Which of 8 crystals of space group P-6m2 that contain oxygen has an elastic constant C44 of 8 GPa, within 2 GPa? The candidates were calculated one at a time with PBE in CP2K 2026.2 to answer this.

The following table gathers the volume per atom of the candidates, taken from earlier calculations.

| candidate | volume per atom (Å³) |
|---|---|
| SrCaO2 | 16.0 |
| CaZnO2 | 14.4 |
| LaScIn2O6 | 15.3 |
| Y2Te2O | 28.0 |
| BaCaO2 | 18.0 |
| LaScO3 | 19.0 |
| LuGaIn2O6 | 13.4 |
| ScGaIn2O6 | 12.7 |

For crystals of space group P-6m2 that contain oxygen, previous results indicate that the elastic constant C44 is mostly lower when the volume per atom is larger, and the search made use of this.

1. The first candidate is LaScO3, whose elastic constant C44 comes out as 15 GPa.
2. Being too high, the result leads to Y2Te2O, a candidate with a larger volume per atom of 28.0 Å³. Its calculation gives 9 GPa.

That matches 8 GPa within the tolerance, so this crystal is the one being looked for.